Finding a target band gap among crystals that contain indium

Which of these 8 crystals that contain indium reaches a band gap of 0.269 eV within 0.050 eV? Running them in turn with PBE in the unnamed plane-wave code. Volume per atom of the candidates, from earlier calculations:

```
candidate          structure  volume per atom (Å³)
InNi2As               Pmn2_1                 15.43
In6Sb3As2P              P31m                 32.42
ScAl2InN4                 Pm                 12.73
AlIn2SbN4                I-4                 15.26
GaInO3                  R-3c                 11.20
NaSrInHg              P4/mmm                 30.15
TiInO3      cubic perovskite                 12.01
ScGaInN3                Imm2                 11.50
```

Earlier results on crystals that contain indium: as the volume per atom rises, the band gap mostly falls. A larger volume per atom usually means a smaller band gap. This guides which candidate to try.

1. Started with NaSrInHg. Got 0.000 eV.
2. Under target, so smaller volume per atom next. Candidate InNi2As, volume per atom 15.43 Å³. Result: 0.000 eV.
3. This is below the target, so a crystal with a smaller volume per atom is next: ScAl2InN4, with 12.73 Å³. It gives 2.121 eV.
4. Linear estimate: volume per atom near 15.09 Å³. Nearest remaining candidate is AlIn2SbN4, at 15.26 Å³. Got 0.198 eV.

End of search. Going by the results and the rule used, the volume per atom we want is between 12.73 Å³ and 15.26 Å³. No candidate left to try is in that window. Nearest so far: AlIn2SbN4 (0.198 eV).